The task is to find the strain along [0001] under uniaxial stress at which Co2NiAg (P3m1) has a volume per atom of 12.806 Å³, within 0.006 Å³. The runs use EAM in LAMMPS. Runs can be done only at -1, -0.5, 0, +0.5 and +1 %.

The first run, at 0 %, gives 12.765 Å³. So far the result is too low, and stretching a crystal usually gives it more volume. This points to +1 % as the next setting. It gives 12.825 Å³. The straight line through the last two points meets the target near +0.68 %. Next, then, is +0.5 %, with 12.795 Å³. As the target of 12.806 Å³ sits between the results of the neighbouring settings +0.5 % and +1 % and neither is within the tolerance, no setting fits. +0.5 % is the closer of the two, at 12.795 Å³. Drawing a straight line between the two results, the target would be met at about +0.68 %.